**Tuning the band gap of GaInSbP (P3m1) by varying the pressure**

For GaInSbP (P3m1), a band gap of 0.767 eV is wanted, with a tolerance of 0.020 eV. The pressure is changed from run to run, and the band gap is calculated each time with HSE06+D3(BJ) in VASP. The crystal structures used here had been relaxed beforehand with a different method, PBEsol. Calculations can be run only at the following settings: 0, 1.5, 3 and 6 GPa.

First, the calculation is run at 0 GPa, giving 0.675 eV.
A value that is too low was found at the first setting, which lies at the edge of the available range. All remaining candidates are on one side of it. 3 GPa is therefore chosen, and the result is 0.856 eV.
A straight line through the last two runs reaches the target at about 1.5 GPa. The nearest setting available is 1.5 GPa, where 0.771 eV is obtained.
The difference from the target, 0.767 eV, is now within the tolerance, so the search can be ended.